We searched 15 crystals that contain tellurium for an effective hole mass of 4.4 mₑ (tolerance 0.1 mₑ), calculating one candidate after another with rev-vdW-DF2 in Quantum ESPRESSO 7.5. Previous calculations provide the minimum direct gap for every candidate, listed below.

```
candidate,structure,minimum direct gap (eV)
WMoTe2S2,Cm,1.074
Ge4TeSeS2,Cm,0.905
GeSnTeSe,P2_1/m,0.460
WMo3Te6Se2,Cm,0.940
TlAgTeO3,Iba2,2.057
La2Te2S,R-3m,1.058
SiSnTe2F2,Pmn2_1,0.639
GeBiSbTe4,P2/m,0.378
Ge4Te3Se,Pm,0.513
YGe2SbTe5,P3m1,0.516
Bi6Te3Se4S2,P-1,0.699
Ge4TeSe3,P4mm,0.547
W4Te5Se3,Pm,0.867
WMoTe4,Cc,0.885
W2TeSe3,P3m1,1.117
```

Earlier results for crystals that contain tellurium suggest that the effective hole mass is mostly larger where the minimum direct gap is larger, and the search uses this as a guide.

1. The first candidate is W4Te5Se3, with an effective hole mass of 1.1 mₑ.
2. That is too low, so next is a crystal with a larger minimum direct gap: TlAgTeO3, at 2.057 eV. It gives 4.3 mₑ.

This is the crystal sought, so the search ends here.